### Which of the sheets that contain sulfur has the target ionisation energy?

Using rVV10 in Quantum ESPRESSO, we go through 8 sheets that contain sulfur one by one, looking for an ionisation energy of 5.466 eV within 0.030 eV. All calculations start from structures relaxed with PBE+D3(BJ).

From earlier calculations, the band gap is already known for every candidate:

| candidate | form | band gap (eV) |
|---|---|---|
| Sb2S3 | 2 layers | 1.033 |
| Mo2Se3S | 2 layers | 0.955 |
| SnS2 | turned 180°, S over S | 1.367 |
| WMoS4 | 2 layers | 1.154 |
| WS2 | 2 layers | 1.334 |
| HfSeS | 3 layers | 0.652 |
| PtS2 | 4 layers | 0.427 |
| MoS2 | single layer | 1.790 |

For sheets that contain sulfur, earlier calculations suggest that the band gap and the ionisation energy tend to rise together: a larger band gap mostly means a higher ionisation energy. That guides which candidate to try.

The search begins with HfSeS. Its ionisation energy is 5.812 eV.

Being too high, this points towards a smaller band gap. The candidate PtS2, with a band gap of 0.427 eV, gives 5.472 eV.

That fits the target of 5.466 eV, so this crystal is the answer.